We want to find the biaxial strain in the (001) plane at which Au2Pb (cubic Laves) has a volume per atom of 21.523 Å³, within 0.010 Å³. The runs are done with r2SCAN, using VASP 6.6.1. We should keep in mind that runs can only be made at the following settings: -1.5, -1, -0.5 and 0 %.

Starting at -0.5 %, we find 21.609 Å³. The value so far is too high. Since stretching a crystal usually gives it more volume, the next setting should lie on the side this indicates, and so we take -1.5 %, which gives 21.504 Å³.

The target is enclosed by the runs at -1.5 % and -0.5 %. A run at -1 %, between the two, gives 21.529 Å³. That meets the tolerance, and we can stop after three runs.